# Which biaxial strain in the (0001) plane yields the wanted mean nearest-neighbour distance in SiC (P3m1)

Which biaxial strain in the (0001) plane gives SiC (P3m1) a mean nearest-neighbour distance of 1.795 Å? A deviation of up to 0.001 Å is accepted. The mean nearest-neighbour distance is calculated with r2SCAN+D4 in VASP 6.6.1. The choice of setting is limited to -1.5, -0.75, 0, +0.75 and +1.5 %.

We start at 0 % and get 1.799 Å. So far the result is too high. We know that stretching a crystal usually moves its atoms apart. That points to -1.5 %, which gives 1.784 Å.

By a linear estimate, the target lies at about -0.40 %. The closest available setting is -0.75 %, and it gives 1.792 Å. Result of the search: no setting fits. 1.795 Å sits between the values for the neighbours -0.75 % and 0 %, and both are too far off. The nearer is -0.75 %, at 1.792 Å. Joining the two results by a straight line gives about -0.43 %.

Below is every run so far, listed in order of execution.

```
strain (%)  mean nearest-neighbour distance (Å)
0                                         1.799
-1.5                                      1.784
-0.75                                     1.792
```